## Finding the pressure at which SeCO (R3m) reaches a set minimum direct gap

For SeCO (R3m), find the pressure at which the minimum direct gap comes to 5.192 eV within 0.040 eV. Each run is a calculation with HSE06+D3 in VASP. The setting must be one of 0, 1, 2 and 4 GPa, as no other runs are possible.

To begin, 2 GPa is tried, giving 5.076 eV. Since the value is too low and a single run gives no direction, a second run follows at 0 GPa, with 5.474 eV. Next comes 1 GPa, the available setting nearest to 1.4 GPa, where a straight line through the last two runs reaches the target. It gives 5.216 eV. Here the result meets the target of 5.192 eV within the tolerance, and the search is finished.